For CsAlTeSe (Fmmm), the question is which strain along [010] under uniaxial stress gives a density of 4.276 g/cm³ within 0.007 g/cm³. Each run is a PBE calculation in VASP 6.6.1. Calculations are available only at -1.5, 0, +1.5 and +3 %.

The search begins at 0 % with a result of 4.257 g/cm³. The current result is too low, and stretching a crystal usually lowers its density. The search therefore moves to -1.5 %. This gives 4.293 g/cm³. Neither -1.5 % nor 0 %, two neighbouring settings, gives a result within the tolerance, although the target of 4.276 g/cm³ lies between them. Setting -1.5 % is closer, with 4.293 g/cm³. The target would be reached at about -0.8 % on a straight line between the two.